This search asks which biaxial strain in the plane normal to [001] gives VO2 (rutile) a volume per atom of 10.12 Å³, to within 0.05 Å³. Each step is an r2SCAN calculation in the unnamed code. Each candidate setting must come from this list: -2.55, 0, +2.96, +3.92 and +4.64 %.

We start at +3.92 % and obtain 10.31 Å³. The current value is too high. It is known that stretching a crystal usually gives it more volume, so the search shifts to 0 % and finds 9.72 Å³.

A straight line through the last two runs reaches the target at about +2.66 %. The nearest available setting is +2.96 %, and it gives 10.15 Å³. The value falls inside the tolerance around the target, which ends the search after three runs.